Goal: a volume per atom of 16.59 Å³ (within 0.02 Å³) for ScIrSi3 (I4mm), reached by changing the strain along [110] under uniaxial stress. Calculations were done with PBE in CP2K. Runs were only possible at 0, +1.5, +3 and +4.5 %.

At 0 %, the first calculation gave 16.38 Å³. Because stretching a crystal usually gives it more volume and the last result was too low, the next setting followed directly: +1.5 %. Its run gave 16.46 Å³. A straight line through the last two runs reached the target at about +3.9 %. The nearest available setting was +4.5 %, which gave 16.62 Å³. Since the target fell between the values at +1.5 % and +4.5 %, we tried +3 %, which lies between them, and got 16.54 Å³. We found no setting that hit 16.59 Å³ within the tolerance. The neighbouring settings +3 % and +4.5 % fell on either side of it, and the closer result came from +4.5 %, at 16.62 Å³. A straight line through both results crossed the target near +3.9 %.